Crystals with the zinc-blende structure: locating a target band gap

Given 8 crystals with the zinc-blende structure, we look for one whose band gap equals 1.3 eV within 0.1 eV, calculating candidates one by one with revPBE in GPAW. Before the calculations, each structure was relaxed using PBEsol. For all candidates, the mean atomic mass is available beforehand:

```
candidate  mean atomic mass (u)
GaSb                         96
GaP                          50
InP                          73
FeSi                         42
InSb                        118
GaBi                        139
InAs                         95
AlN                          20
```

The choice is guided by a trend seen in earlier results for crystals with the zinc-blende structure: a higher mean atomic mass mostly comes with a smaller band gap.

1. For InAs, the first candidate, the calculation gives 0.0 eV.
2. This is too low, so a crystal with a lower mean atomic mass is tried next: GaP, whose mean atomic mass is 50 u. It gives 1.7 eV.
3. Linear estimate from the last two points: a mean atomic mass of about 61 u. The closest remaining candidate is InP, at 73 u, which gives 0.8 eV.

After three runs, the interval for mean atomic mass has narrowed to 50 u to 73 u. This follows from the results and from the rule used to choose each candidate. Since no untried candidate lies in the interval, no further run is made. The closest value found was 1.7 eV, obtained for GaP.